## Biaxial strain in the (0001) plane as a handle on the volume per atom of VAlHN2 (P-6m2)

For VAlHN2 (P-6m2), we want the biaxial strain in the (0001) plane that gives a volume per atom of 9.17 Å³ within 0.03 Å³. Calculations with PET-OMat-S in UPET 0.3.1 settle this. Keep in mind that runs can be done only at -1, 0, +1 and +2 %.

Our first run is at 0 %. It yields 8.99 Å³. So far the result is too low, and stretching a crystal usually gives it more volume. That points to +1 % as the next setting. It gives 9.16 Å³. This meets the target of 9.17 Å³ within the tolerance, so no further runs are needed. In total the search took two runs.